The share of Zn replaced by Cd needed for a chosen density in ZnCo2Si (P4/mmm)

For ZnCo2Si (P4/mmm), which share of Zn replaced by Cd brings the density to 8.270 g/cm³, within 0.030 g/cm³? We calculate it with SevenNet-0, using SevenNet. The available runs are at 0, 33.3, 66.7 and 100 % only.

We start at 33.3 % and get 7.829 g/cm³. This is below the target, and one run is not enough to know which way to move. At 0 % the result is 7.719 g/cm³.

We stepped the wrong way, so we turn around to 66.7 %. The result is 8.032 g/cm³. Right direction, too short a step. At 100 %, further on, we get 8.255 g/cm³. That is inside the tolerance. No further runs are needed.